This section searches 11 crystals of three elements for a formation energy of -0.47 eV/atom, within 0.05 eV/atom. Calculations are done individually with the unnamed code, using PBEsol. Values of mean nearest-neighbour distance for each candidate, from earlier calculations, are listed below.

| candidate | mean nearest-neighbour distance (Å) |
|---|---|
| BaMgSi3 (I-4m2) | 2.7785 |
| KLi7O4 (P-43m) | 2.0665 |
| NiAgAu2 (F-43m) | 2.7140 |
| Zr2HfC3 (P-3m1) | 2.3200 |
| Ta3WO8 (C2/m) | 1.9982 |
| WSiGe (I4mm) | 2.6206 |
| Al4RhRu3 (Im-3m) | 2.5757 |
| ZrTiGe (Cmcm) | 2.6558 |
| Ti5C2N3 (P-6m2) | 2.1448 |
| ZnNiO2 (P-4m2) | 1.9303 |
| Al6SbP5 (P3m1) | 2.3934 |

For crystals of three elements, earlier results indicate that a larger mean nearest-neighbour distance mostly goes with a higher formation energy. The next candidate is chosen on this basis.

Ti5C2N3 is calculated first and gives -1.02 eV/atom. The result falls short of the target. The next candidate has a larger mean nearest-neighbour distance: Al6SbP5 (2.3934 Å), which gives -0.45 eV/atom. The crystal therefore matches the target, and no further candidates are needed.